The aim of this search is to find which of 13 crystals of three elements has a bulk modulus of 243.24 GPa, within 7.00 GPa. The bulk modulus is calculated for one candidate at a time with PET-MAD-S 1.6 in UPET.

The candidates and their mean nearest-neighbour distances, as known from earlier calculations, are summarised below.

<table>
<tr><th>candidate</th><th>structure</th><th>mean nearest-neighbour distance (Å)</th></tr>
<tr><td>HfV4C3</td><td>P6_3/mmc</td><td>2.1451</td></tr>
<tr><td>MoSiC2</td><td>R3m</td><td>1.9220</td></tr>
<tr><td>GaIn5P6</td><td>Cm</td><td>2.4743</td></tr>
<tr><td>Zn6As3P</td><td>R-3m</td><td>2.4743</td></tr>
<tr><td>Si7Ge3Sn2</td><td>Cm</td><td>2.4229</td></tr>
<tr><td>AlIn4P5</td><td>R3m</td><td>2.4946</td></tr>
<tr><td>CaLaCd4</td><td>F-43m</td><td>3.1630</td></tr>
<tr><td>PdPtSi2</td><td>Cc</td><td>2.4319</td></tr>
<tr><td>SrCaPt10</td><td>P6/mmm</td><td>2.7527</td></tr>
<tr><td>Lu2ScAl9</td><td>P-3m1</td><td>2.9148</td></tr>
<tr><td>AgWO3</td><td>cubic perovskite</td><td>2.1067</td></tr>
<tr><td>W4MoN5</td><td>Cm</td><td>2.1658</td></tr>
<tr><td>HfNbN2</td><td>P6_3/mmc</td><td>2.2277</td></tr>
</table>

The choice among the candidates draws on earlier results for crystals of three elements, in which those with a larger mean nearest-neighbour distance mostly have a lower bulk modulus. The first candidate is PdPtSi2, whose bulk modulus comes out as 161.66 GPa. The last result is too low, so a crystal with a smaller mean nearest-neighbour distance was taken next: AgWO3, with a mean nearest-neighbour distance of 2.1067 Å. It gave 243.39 GPa. This crystal meets the requirement, and the search is accordingly closed.